Finding the biaxial strain in the (010) plane that gives AlHO2 (Cmc2_1) the wanted minimum direct gap

This search looks for the biaxial strain in the (010) plane at which the minimum direct gap of AlHO2 (Cmc2_1) hits 5.392 eV to within 0.006 eV, using PBE+D3(BJ) as implemented in VASP. Only -0.8, 0, +0.8 and +1.6 % are available as settings for a run.

At 0 % the result is 5.475 eV.

That is too high, and a single run does not tell us which way to go, so we make a second run at +1.6 %. It gives 5.388 eV.

That is within the tolerance, so the search ends here.